# The electron affinity of films with (11-20) faces and a search for a target value

Here we search 9 films with (11-20) faces for an electron affinity of 4.586 eV. The tolerance is 0.060 eV. We calculate one candidate after the other with PBEsol in the unnamed plane-wave code. From earlier calculations, each candidate has a known band gap. The table collects them.

| candidate | crystal structure | film | band gap (eV) |
|---|---|---|---|
| Al2GaIn2As5(11-20) | R3m | 6.2 Å | 0.317 |
| Al2In2P3N(11-20) | P3m1 | 9.6 Å | 0.844 |
| ZnS(11-20) | R3m | 5.7 Å | 2.654 |
| LaGdO3(11-20) | – | 7 Å, La at the surface | 2.523 |
| MgZn2P2(11-20) | – | 8 Å, Zn at the surface | 0.902 |
| MgZn2Cd2Te5(11-20) | R3m | 6.7 Å | 1.674 |
| SrZnCdAs2(11-20) | P3m1 | 8.6 Å | 0.572 |
| In5Sb2P3(11-20) | R3m | 6.5 Å | 0.397 |
| CdSnO3(11-20) | R3c | 11.1 Å | 0.744 |

To choose, we use what earlier results show for films with (11-20) faces. Those with a larger band gap mostly have a smaller electron affinity.

First candidate: MgZn2P2(11-20). Its electron affinity is 3.737 eV. That is too low. So next we pick a crystal with a smaller band gap: In5Sb2P3(11-20), at 0.397 eV. It gives 4.569 eV. It meets the target within the tolerance. We have found our crystal.